## Finding the share of Cd replaced by Mg at which Cd4Te2SeS (Pmm2) has the wanted lattice parameter b

We want to find the share of Cd replaced by Mg at which the lattice parameter b of Cd4Te2SeS (Pmm2) comes to 8.6532 Å, to within 0.0100 Å, using PET-MAD-S 1.6+D3(BJ) calculations in UPET. We can run the calculation at 0, 25, 50, 75 and 100 %, but not at settings between these values.

Our first calculation was done at 100 %. It gives 8.6157 Å.

The first run already used the setting at the end of the range, and its value came out too low. Only settings on one side remain, so the next run used 75 %, which gave 8.6509 Å.

That result falls inside the tolerance, and the search ends after two runs.